Target: a shear modulus of 9 GPa, within 1 GPa. Candidates: 8 crystals with the cubic perovskite structure. Each is calculated with HSE06 in VASP, one at a time.

The mean nearest-neighbour distance of each candidate is known from earlier calculations:

| candidate | mean nearest-neighbour distance (Å) |
|---|---|
| NaTaO3 | 2.134 |
| TaAgO3 | 2.143 |
| LiTaO3 | 2.124 |
| KTaO3 | 2.159 |
| BaZrO3 | 2.270 |
| SrTiO3 | 2.110 |
| CsPbBr3 | 3.228 |
| CaSiO3 | 1.933 |

Among crystals with the cubic perovskite structure, earlier results link a larger mean nearest-neighbour distance to a lower shear modulus in most cases. We use this to choose.

A first calculation on NaTaO3 gives 125 GPa.

To bring the value down, a crystal with a larger mean nearest-neighbour distance is chosen. This is CsPbBr3 (3.228 Å), which gives 9 GPa.

This meets the target of 9 GPa. The search ends here.